We have 10 films that contain silicon and want the one with a work function of 3.944 eV, allowing 0.040 eV. The work function is calculated with PBEsol in the unnamed plane-wave code for one candidate at a time. The following table shows the mean nearest-neighbour distance for all candidates, known from earlier calculations.

```
candidate,crystal structure,film,mean nearest-neighbour distance (Å)
Sc2AlSi2(100),P4/mbm,16.4 Å,2.538
YCu2Si2(100),I4/mmm,5.9 Å,2.450
ZrHfSi2(100),Pmn2_1,5.6 Å,2.527
NiPdSiGe(010),Pmc2_1,11.9 Å,2.348
TiNbSi4(110),F222,8.3 Å,2.509
VReSi4(100),–,"8 Å, Si at the surface",2.503
MnSi(001),P2_13,4.5 Å,2.333
SiGe3SnPb2C(010),Amm2,12.4 Å,2.361
Pd5PtSi3(010),Amm2,11.1 Å,2.402
ScCuSi(10-10),–,"11 Å, Sc at the surface",2.531
```

To choose the next candidate, we use a trend seen in earlier results for films that contain silicon: those with a larger mean nearest-neighbour distance mostly have a smaller work function.

1. We start with TiNbSi4(110). Its work function is 4.210 eV.
2. The result is above the target. We therefore pick a crystal with a larger mean nearest-neighbour distance, ScCuSi(10-10) (2.531 Å), and get 3.223 eV.
3. That is too low, so the next candidate should have a smaller mean nearest-neighbour distance: ZrHfSi2(100), with 2.527 Å. It gives 3.838 eV.

The search ends here without a hit. The rule that guided it, combined with what we computed, points to a mean nearest-neighbour distance somewhere from 2.509 Å to 2.527 Å. There is no untried candidate in that interval, so we stop. For the record, the closest result was the one for ZrHfSi2(100), at 3.838 eV.